PBEsol calculations in Quantum ESPRESSO, one candidate at a time, seek a transverse speed of sound of 1.83 km/s (within 0.10 km/s) among 12 crystals of four elements. The table gives the mean atomic mass, already known, for every candidate.

```
candidate    structure  mean atomic mass (u)
Na3CaYTe4        P-43m                  78.7
MgCd2TeS2         P3m1                  73.5
ScAl2InO6        P-3m1                  31.0
Al4SbAs2P        P-42m                  51.3
ZnCdSeS            R3m                  72.2
Al3CuP2Se2       P-4m2                  45.5
LiAlGeO4           I-4                  24.4
Zn3TeSeS          P3m1                  72.5
ScAlGaN3          P3m1                  30.6
Li2Ag2BrCl3        R3m                  52.0
ZnAlAsSe           R3m                  61.6
Li4Zn4PN3        P-43m                  30.2
```

In earlier results for crystals of four elements, the transverse speed of sound is mostly lower where the mean atomic mass is higher. Candidates are chosen accordingly.

The first candidate is ZnAlAsSe, with a transverse speed of sound of 2.75 km/s. This is too high, so a crystal with a higher mean atomic mass comes next: Na3CaYTe4, with 78.7 u. It gives 1.32 km/s. A straight line through the last two points calls for a mean atomic mass of about 72.6 u. Zn3TeSeS, whose mean atomic mass is 72.5 u, comes nearest and gives 2.31 km/s. A straight line through the last two results puts the target at a mean atomic mass of about 75.5 u. Of those left, MgCd2TeS2 comes nearest (73.5 u) and gives 1.82 km/s. With the result inside the tolerance of the target, this crystal is the one sought. The search took four runs.